Using VASP with PBE, we calculate the change in volume per atom of 9 point defects in crystals that contain oxygen, one at a time, looking for a value of −0.4 % within 0.1 %. Earlier calculations give the distance to the site's neighbours of each candidate, as listed in the table below.

```json
[
  {"candidate": "NiO", "crystal structure": "I4/mmm", "defect": "6.25% Fe, +2.4% biaxial strain in the (001) plane", "mean distance to neighbours (Å)": 2.1223},
  {"candidate": "CaAs2O6", "crystal structure": "P-31m", "defect": "Si-doped, cell of 27 atoms", "mean distance to neighbours (Å)": 1.8035},
  {"candidate": "MgZn3O4", "crystal structure": "P3m1", "defect": "F-doped, cell of 32 atoms", "mean distance to neighbours (Å)": 2.1922},
  {"candidate": "Zn3BeO4", "crystal structure": "Cm", "defect": "8.33% Cu", "mean distance to neighbours (Å)": 1.9892},
  {"candidate": "ZnIn2GeO6", "crystal structure": "R-3", "defect": "Ga-doped, cell of 40 atoms", "mean distance to neighbours (Å)": 2.0148},
  {"candidate": "Ba2LaAg3O7", "crystal structure": "Pmmm", "defect": "14.3% N", "mean distance to neighbours (Å)": 1.9980},
  {"candidate": "MgO", "crystal structure": "I4/mmm", "defect": "N-doped, −1.2% biaxial strain in the (001) plane, cell of 32 atoms", "mean distance to neighbours (Å)": 2.1413},
  {"candidate": "LiNbMnO4", "crystal structure": "P4_322", "defect": "N-doped, cell of 28 atoms", "mean distance to neighbours (Å)": 1.8697},
  {"candidate": "Li3Cu2O4", "crystal structure": "C2/m", "defect": "16.7% Ni", "mean distance to neighbours (Å)": 1.8735}
]
```

To guide the choice, we rely on earlier results for point defects in crystals that contain oxygen: where the distance to the site's neighbours is larger, the change in volume per atom is mostly larger as well.

Our first candidate, N-doped MgO, gives 0.7 %. To bring the value down, we pick a crystal with a smaller distance to the site's neighbours: Ga-doped ZnIn2GeO6, at 2.0148 Å. This gives 0.7 %. Too high. A smaller distance to the site's neighbours should help, so Li3Cu2O4 with 16.7% Ni is next, with a distance to the site's neighbours of 1.8735 Å. It gives −2.5 %. A linear estimate from the last two results suggests a distance to the site's neighbours of about 1.9662 Å. Among those left, Zn3BeO4 with 8.33% Cu is nearest, with 1.9892 Å. Its result is −0.4 %. This is the crystal we were looking for, so the search stops here.